I looked for the pressure that brings the lattice parameter a of Ta2NbAsO10 (Pm) to 3.81 Å, within 0.01 Å, using MACE-MPA-0 in MACE 0.3.16 and trying one setting after another. Runs are possible only at 0, 5, 10, 15 and 20 GPa, so that is the set of settings to choose from.

The first run, at 20 GPa, gave 3.79 Å.
Since the value was too low and pressure usually shortens the lattice parameters, the sensible next step was 15 GPa. It gave 3.81 Å.
Since this lies within the tolerance, the search was complete after two runs.